Out of 10 crystals that contain zirconium, which one has a formation energy of -1.951 eV/atom (within 0.070 eV/atom)? To find out, we calculated the formation energy for the candidates one after the other, using r2SCAN in VASP. For each candidate, the mean nearest-neighbour distance is known from previous calculations:

\begin{tabular}{lr}
\hline
candidate & mean nearest-neighbour distance (Å) \\
\hline
ZrHf2NbN4 (P-6m2) & 2.235 \\
ZrWO5 (I4mm) & 1.873 \\
Zr3HfS8 (Amm2) & 2.532 \\
ZrHf3Ti2N6 (C2/m) & 2.176 \\
BaZrHfPbO6 (Pmmm) & 2.247 \\
ZrTiSn2S8 (C2/m) & 2.500 \\
ZrTiNb2N4 (I-4m2) & 2.183 \\
BaZrNi2Sb2 (R3m) & 2.642 \\
Zr3C2 (P6\_3/mmc) & 2.275 \\
BaNaZrBiO6 (P4/nmm) & 2.238 \\
\hline
\end{tabular}

Previous results for crystals that contain zirconium suggest that the mean nearest-neighbour distance and the formation energy tend to rise together: a larger mean nearest-neighbour distance mostly means a higher formation energy. We let this guide our choice.

The first candidate is ZrWO5, and its formation energy comes out as -2.740 eV/atom. The value is below the target, so we picked ZrHf3Ti2N6, which has a larger mean nearest-neighbour distance (2.176 Å). Its result is -1.965 eV/atom. Since this is within the tolerance of the target, we can stop here.